## Pressure and the lattice parameter a of W (bcc)

We seek the pressure for which the calculated lattice parameter a of W (bcc) equals 3.150 Å within 0.001 Å. All runs use PBE in CP2K. The admissible settings are 0, 2, 4 and 8 GPa, and no values between them are computed.

At 0 GPa, the starting point, the result is 3.176 Å. The current value is too high, and pressure usually shortens the lattice parameters. Accordingly, 2 GPa is chosen next. It gives 3.170 Å. A straight line through the last two runs reaches the target at about 8.7 GPa. The nearest available setting is 8 GPa, which gives 3.150 Å. The target is reached within the tolerance after three runs, and the search ends here.